## Worked example: tuning the volume per atom of HfTiO4 (Pc) through the biaxial strain in the (001) plane

For HfTiO4 (Pc), we look for the biaxial strain in the (001) plane at which the volume per atom comes to 11.14 Å³, allowing a deviation of 0.01 Å³. Each run uses PBE in VASP. Calculations are available only at the following settings: -1, -0.5, 0, +0.5 and +1 %.

Starting at 0 %, the calculation yields 11.02 Å³. Physics tells us that stretching a crystal usually gives it more volume. With the current value too low, the search moves to +1 %, which gives 11.13 Å³. We have reached the target of 11.14 Å³ within the tolerance, so we stop.